**Band gap of HfTi2VO8 (Cm) as a function of biaxial strain in the (001) plane**

Aim: to find the biaxial strain in the (001) plane at which the band gap of HfTi2VO8 (Cm) reaches 1.43 eV, within 0.01 eV. Method: PBE+U calculations in SIESTA 5.4.2. The crystal structures had been relaxed beforehand with PBE. The available settings are limited to -3, -1.5, 0, +1.5 and +3 %, and each run uses one of these.

First setting: 0 %. Result: 1.55 eV.

Too high. To learn which direction lowers it, the next run is at +1.5 %, which gives 1.61 eV.

Estimate (straight line through the last two runs): about -3.0 %. Next run at -3 %, nearest available. Result: 1.43 eV.

The value is within the tolerance, which ends the search after three runs.